A value of the share of Ti replaced by V is sought for which TiB2 (P6/mmm) has a lattice parameter a of 3.0117 Å, within 0.0030 Å. The lattice parameter a is calculated with PBEsol using Quantum ESPRESSO 7.5. No settings other than 0, 33.3, 66.7 and 100 % are available for runs.

The search is begun at 100 %, where 2.9823 Å is found. At the outermost setting used in the first run, the value came out too low, which leaves only the settings on one side. Of these, 33.3 % is taken next and gives 3.0047 Å.

From a straight line through the two latest points, the target is expected at about 12 %. A run at 0 %, the nearest possible setting, gives 3.0177 Å. The results for 0 % and 33.3 %, two adjacent settings, bracket the target of 3.0117 Å, yet neither lies within the tolerance, so no setting can be given. Of the two, 0 % comes closest, with 3.0177 Å. The target is reached at about 15 % when a straight line is drawn between the two results.